Finding the thickness of a film with (110) faces at which GaN (zinc blende) reaches a target surface energy

The aim is the thickness of a film with (110) faces at which GaN (zinc blende) has a surface energy of 2.041 J/m², to within 0.006 J/m². Calculations use Tersoff in LAMMPS. The choice is limited to 4.8, 6.4, 8 and 9.6 Å, since calculations are possible at these settings and at no others.

Starting at 8 Å, the result is 2.064 J/m². The value is too high. One run gives no direction, so the next run is at 4.8 Å, giving 2.153 J/m². That moved away from the target. The next run is on the other side, at 9.6 Å, and gives 2.038 J/m². That result is within the tolerance, and the search stops after three runs.